## Screening films that contain germanium for a target ionisation energy

Problem: which of 11 films that contain germanium has an ionisation energy of 4.85 eV, to within 0.09 eV? We calculate the ionisation energy with PBEsol in VASP, one candidate at a time. The crystal structures had been relaxed with PBE before these calculations. Earlier calculations give the band gap of each candidate, as listed in the table below.

| candidate | crystal structure | film | band gap (eV) |
|---|---|---|---|
| GePb2C(11-20) | R3m | 4.1 Å | 0.45 |
| SnGeSiC(11-20) | R3m | 7.5 Å | 0.16 |
| HfGeO4(001) | I4_1/a | 10.6 Å | 3.40 |
| Si7Ge(010) | Cmm2 | 14.2 Å, H-capped | 0.40 |
| SiGe3Sn2(010) | Cm | 8.5 Å, H-capped | 0.91 |
| Mg6SiGeSn(100) | Imm2 | 4.6 Å | 0.46 |
| MgGeO3(001) | C2/c | 10.3 Å | 2.02 |
| Si2GeSnC2(11-20) | P3m1 | 3.5 Å | 0.58 |
| GeTe(001) | Pnma | 4.3 Å | 0.59 |
| SiGeC(11-20) | P3m1 | 10.0 Å | 0.19 |
| ZnGeN2(010) | Pna2_1 | 6.5 Å | 1.51 |

For films that contain germanium, earlier results suggest a simple rule: a larger band gap usually means a higher ionisation energy. We let this rule steer the search.

The first calculation, for HfGeO4(001), gives 7.60 eV.

The value exceeds the target. Next is SiGe3Sn2(010), with a smaller band gap, namely 0.91 eV. The calculation gives 4.59 eV.

From the last two results, a linear estimate gives a band gap of about 1.13 eV. Among the crystals not yet calculated, ZnGeN2(010) is closest with 1.51 eV. Its result is 6.01 eV.

After three runs, we can close the search without a hit. The results and the guiding rule place the wanted band gap between 0.91 eV and 1.51 eV, and no remaining candidate lies there. The nearest value we found belongs to SiGe3Sn2(010), with 4.59 eV.